Finding the strain along [11-20] under uniaxial stress at which WMoSe4 (P-3m1) has the wanted effective hole mass

We want to find the strain along [11-20] under uniaxial stress at which the effective hole mass of WMoSe4 (P-3m1) comes to 0.98 mₑ, to within 0.01 mₑ, using PBE+D3(BJ) calculations in GPAW. The available settings are -1.2, 0, +1.2 and +2.4 %, and any answer must come from this list.

At 0 %, the starting point, the result is 0.94 mₑ. That is too low, and one run does not tell us which way to go, so we made a second run at +1.2 %. It gives 0.90 mₑ.

The last two runs define a straight line that crosses the target at about -1.2 %. At -1.2 %, the closest setting we can use, the result is 0.97 mₑ. The value is within the tolerance, and we stopped the search at this point, after three runs in total.